Which of 14 crystals of space group Amm2 that contain bismuth has a volume per atom of 20.08 Å³, to within 0.50 Å³? We calculate the volume per atom with SevenNet-0 in SevenNet, one candidate at a time. We start from the mean atomic mass of the candidates, known in advance and given in the following table.

| candidate | mean atomic mass (u) |
|---|---|
| SrTaPbBiO6 | 78.07 |
| ScGe2BiO6 | 49.52 |
| Ba2NbBiO6 | 67.25 |
| Sc3BiSe2O4 | 56.58 |
| ScSn2BiO6 | 58.73 |
| ScBi3Se2O4 | 89.38 |
| Ga3InBiAs3 | 94.72 |
| KHf2BiO6 | 70.11 |
| TiZnBi2O6 | 62.72 |
| TaPb2BiO6 | 90.03 |
| ScPb2BiO6 | 76.43 |
| Ca8Bi3SbO2 | 78.67 |
| In2Cu3Bi | 104.88 |
| Li2NbBiO6 | 41.18 |

A useful guide comes from earlier results for crystals of space group Amm2 that contain bismuth. Those with a higher mean atomic mass mostly have a larger volume per atom, so we pick candidates with this in mind.

Our first candidate, ScSn2BiO6, has a volume per atom of 15.78 Å³. We fall short of the target, so the next candidate is SrTaPbBiO6, with a higher mean atomic mass of 78.07 u. Its result is 17.44 Å³. Too low, then, and so the next candidate should have a higher mean atomic mass. We take ScBi3Se2O4 (89.38 u) and find 18.21 Å³. The result is below the target. We therefore try In2Cu3Bi, with a higher mean atomic mass of 104.88 u, and obtain 20.31 Å³. That is close enough to the target of 20.08 Å³, so this crystal is our answer.